# Screening crystals of space group C2/m for a target density

Which of 9 crystals of space group C2/m has a density of 9.97 g/cm³, within 0.20 g/cm³? The density is calculated with PBEsol in VASP 6.6.1, one candidate at a time.

The table below gives the known mean atomic mass of each candidate.

| candidate | mean atomic mass (u) |
|---|---|
| YIn2Cu3O6 | 50.43 |
| YSc2In2N5 | 47.85 |
| LaAlAg2O4 | 55.70 |
| Sc8TeSe7 | 65.00 |
| ZrHf5N6 | 88.98 |
| Fe2Pd | 72.70 |
| Hf2GeSnO8 | 56.36 |
| Sc9Al2InN12 | 30.89 |
| In3Au | 135.36 |

Among crystals of space group C2/m, those with a higher mean atomic mass have mostly had a higher density in earlier results, and the search uses this as a guide.

1. Candidate 1 is YSc2In2N5, and the result is 6.42 g/cm³.
2. The value lies below the target, so ZrHf5N6, whose mean atomic mass is higher at 88.98 u, is calculated next. It gives 12.96 g/cm³.
3. A linear estimate based on the last two results points to a mean atomic mass of about 70.18 u, and Fe2Pd, the nearest remaining candidate at 72.70 u, yields 9.87 g/cm³.

This lies inside the tolerance, which identifies this crystal as the one sought.